TiNbGe4 (F222): finding the biaxial strain in the (001) plane that gives the wanted density

The task: find the biaxial strain in the (001) plane at which TiNbGe4 (F222) has a density of 7.67 g/cm³, within 0.03 g/cm³. We use PBE in GPAW for each run. The calculations can be done at -4.5, -3, -1.5 and 0 %. No other settings are available.

Our first setting is 0 %. It gives 7.33 g/cm³. The last value was too low. Since stretching a crystal usually lowers its density, the right move is toward -1.5 %. The result there is 7.51 g/cm³. The linear estimate from the last two runs is about -2.8 %. The nearest setting is -3 %. There we get 7.69 g/cm³. Good, that is within the tolerance. No more runs are needed.

For reference, the table collects every run described so far. They appear in the order they were made.

```
strain (%)  density (g/cm³)
0                      7.33
-1.5                   7.51
-3                     7.69
```